Strain along [1-100] under uniaxial stress needed for a chosen volume per atom in Tc (hcp)

Question: at which strain along [1-100] under uniaxial stress does the volume per atom of Tc (hcp) reach 13.959 Å³, within 0.010 Å³? We answer this with PBEsol calculations in Quantum ESPRESSO. The list of possible settings is fixed: -1.2, 0, +1.2 and +2.4 %. Runs at other settings are not possible.

At 0 %, the first calculation gives 14.020 Å³.

So far the result is too high. From physics, stretching a crystal usually gives it more volume. The next setting is chosen on the side this points to. -1.2 % gives 13.959 Å³.

The result falls within the tolerance. The search is done, with two runs in total.